**Adjusting the strain along [11-20] under uniaxial stress to reach a target transverse strain in VSnSe4 (P-3m1)**

I looked for the strain along [11-20] under uniaxial stress at which VSnSe4 (P-3m1) has a transverse strain of −0.558 %, allowing 0.050 % either way, using PBE+D3(BJ) in the unnamed code. The calculations can only be carried out at -1.5, -0.75, +0.75 and +1.5 %, so the answer is limited to these settings.

I began at +0.75 %, which gave −0.263 %.

It is known that a crystal that is stretched in one direction usually shrinks across it. As the value was too high, the next run used +1.5 %, and the result was −0.541 %. With this result the target is met within the tolerance, after two runs.